Searching crystals that contain germanium for a target longitudinal speed of sound

Here we go through 9 crystals that contain germanium, calculating the longitudinal speed of sound of one at a time with MACE-MPA-0 in MACE 0.3.16, until one reaches 4.22 km/s within 0.10 km/s. Earlier calculations give the volume per atom for every candidate, as listed here.

```
candidate           volume per atom (Å³)
BeGeN2 (I-42d)                       9.5
SiGe3Sn2 (P3m1)                     26.4
MgIn2GeO6 (P-6m2)                   12.3
Ti3VSi4Ge4 (Imm2)                   14.8
NiPdIr2SiGe3 (Pm)                   15.1
In2CdGeSb4 (I-42m)                  34.4
Nb2Co2SiGe (P-4m2)                  15.5
LaSi2Ge2 (P-3m1)                    21.8
Hf2SiGeO8 (Cmmm)                    10.7
```

In earlier results for crystals that contain germanium, a larger volume per atom usually came with a lower longitudinal speed of sound. The search makes use of this.

For BeGeN2, the first candidate, the longitudinal speed of sound is 9.00 km/s. The result is above the target. Next is In2CdGeSb4, with a larger volume per atom of 34.4 Å³, which gives 3.42 km/s. This is too low, so we go to a crystal with a smaller volume per atom: SiGe3Sn2, whose volume per atom is 26.4 Å³. It gives 4.18 km/s. So this is the crystal that matches the target of 4.22 km/s, and the search ends.